This brief searches 12 crystals of space group P4/mmm for one whose density of states near the Fermi level is 0.58 states/eV per atom, to within 0.03 states/eV per atom. Each candidate is calculated in turn with optB86b-vdW, using VASP 6.6.1.

For every candidate, the mean atomic mass is known in advance and given below.

| candidate | mean atomic mass (u) |
|---|---|
| MgZr2BrN3 | 47 |
| NiPd2Sn | 98 |
| HfNbSi2 | 82 |
| TiWN2 | 65 |
| MnFePt6 | 160 |
| Ta2Al5Rh | 75 |
| Ni5SiAs | 57 |
| Al2Ni3Cu | 49 |
| Al5RhW2 | 76 |
| FeNiPt2 | 126 |
| TiCdSO2 | 45 |
| ZnNiCu2 | 63 |

For crystals of space group P4/mmm, earlier results suggest that the mean atomic mass and the density of states near the Fermi level tend to rise together. Candidates with a higher mean atomic mass are therefore expected to have a higher density of states near the Fermi level.

The search begins with HfNbSi2. Its density of states near the Fermi level is 0.63 states/eV per atom. Since the value is too high, we turn to Ta2Al5Rh, with a lower mean atomic mass of 75 u. The result is 0.59 states/eV per atom. The result is close enough to 0.58 states/eV per atom, so this crystal is the one the search was looking for.